The target was a band gap of 3.29 eV, within 0.20 eV. The candidates were 10 crystals of two elements. I calculated one at a time, with r2SCAN in the unnamed code. The table lists the mean atomic mass of each candidate. These values were known beforehand.

\begin{tabular}{lr}
\hline
candidate & mean atomic mass (u) \\
\hline
Be3N2 (P6\_3/mmc) & 11.0 \\
ZnS (rock salt) & 48.7 \\
Ni2Si (P6/mmm) & 48.5 \\
GaN (P6\_3mc) & 41.9 \\
NiGe (Pnma) & 65.7 \\
NiO2 (P-3m1) & 30.2 \\
CoHg3 (Cu3Au type) & 165.2 \\
KI (rock salt) & 83.0 \\
MgO2 (R-3m) & 18.8 \\
Bi2Te (I4\_1/amd) & 181.9 \\
\hline
\end{tabular}

I chose by mean atomic mass. In earlier results for crystals of two elements, crystals with a higher mean atomic mass mostly have a smaller band gap.

I started with NiO2, which gave 1.47 eV. The result was below the target. So I went to a lower mean atomic mass and chose Be3N2 (11.0 u). That gave 4.01 eV. A straight line through the two latest results hits the target at a mean atomic mass of about 16.4 u. The best match left is MgO2, at 18.8 u, and it gave 3.16 eV. That matches 3.29 eV within the tolerance. This is the one. It took three runs.